There are 14 crystals that contain silver to choose from. The aim is a Young's modulus of 29 GPa, within 4 GPa. Candidates are calculated one after the other with PET-OMAD-S+D3(BJ) in UPET. The table below gives the volume per atom for each candidate. These values come from earlier calculations.

| candidate | structure | volume per atom (Å³) |
|---|---|---|
| Li5AgCl6 | C2/m | 16.230 |
| YAgSe2 | P3m1 | 24.309 |
| Ca3Ag3SbAsP | P-6 | 20.093 |
| BaAg2S2 | P-3m1 | 21.922 |
| CsRbAgSbCl6 | F-43m | 28.215 |
| Ca3Ag3Sb2As | P-62m | 21.601 |
| CaMgAlAgS4 | I-4 | 22.532 |
| GaAg2BTeSe3 | P1 | 21.501 |
| AlAgSi2N4 | I-4 | 10.344 |
| Mg2AlAgS4 | I-42m | 20.954 |
| Rb2LuAgI6 | Fm-3m | 38.540 |
| GaAg2BTe4 | I-4 | 25.839 |
| InAgW2O8 | P2 | 12.131 |
| InCd2AgSe4 | I-42m | 26.812 |

Earlier results for crystals that contain silver help here. In them, volume per atom and Young's modulus mostly move in opposite directions. The choice of candidate follows from this.

1. The first crystal tried is InCd2AgSe4. The result is 38 GPa.
2. The value lies above the target. So the next candidate should have a larger volume per atom. We take CsRbAgSbCl6, whose volume per atom is 28.215 Å³. The result is 31 GPa.

The result lies within the tolerance. So this is the crystal sought.